We want the density of MgGeO3 (Pnma) to be 5.08 g/cm³, within 0.01 g/cm³, and vary the biaxial strain in the (001) plane to get there. The calculations use SevenNet-l3i5 in SevenNet. The available settings are -0.5, 0, +0.5 and +1 %. Runs at other values are not possible.

We start at 0 % and obtain 5.04 g/cm³.

The value so far is too low. Since stretching a crystal usually lowers its density, the next setting should lie on the side that corrects this, so the next run uses −0.5 %. It gives 5.07 g/cm³. Since this lies within the tolerance, the setting is accepted and the search ends.